At which share of La replaced by Y does the mean nearest-neighbour distance of La3NbO7 (Cmcm) come to 2.103 Å, within 0.002 Å? Calculations with SevenNet-0+D3(BJ) in SevenNet answer this. Only the settings 0, 33.3, 66.7, 83.3 and 100 % can be used for the calculations.

A first run at 66.7 % gives 2.115 Å.

The value is too high, and a single run does not indicate the direction. A second run at 33.3 % therefore follows, and it gives 2.134 Å.

From the last two runs, a linear estimate places the target near 88 %. The run at 83.3 %, the nearest available setting, gives 2.109 Å.

A linear estimate from the last two runs puts the target at about 95 %. We run the nearest available setting, 100 %, and get 2.103 Å.

That is within the accepted range of the target, so the search finishes here.